## Using the strain along [1-100] under uniaxial stress to bring the maximum zone-centre phonon frequency without LO shift of SrGa2 (P6/mmm) to a chosen value

We wanted to find the strain along [1-100] under uniaxial stress at which SrGa2 (P6/mmm) had a maximum zone-centre phonon frequency without LO shift of 214.0 cm⁻¹, give or take 0.4 cm⁻¹. For that we ran r2SCAN in VASP 6.6.1. Only the settings 0, +1.5, +3 and +4.5 % are admissible for the calculations.

At 0 %, the starting point, the calculation gave 220.1 cm⁻¹. That first run, at the outermost setting, gave a value that was too high. Nothing lay past it, so we went the other way to +1.5 %, and the result was 216.9 cm⁻¹. A straight line through the last two runs reached the target at about +2.9 %. The nearest setting available was +3 %, and it gave 214.1 cm⁻¹. So we had hit the target within the tolerance and stopped.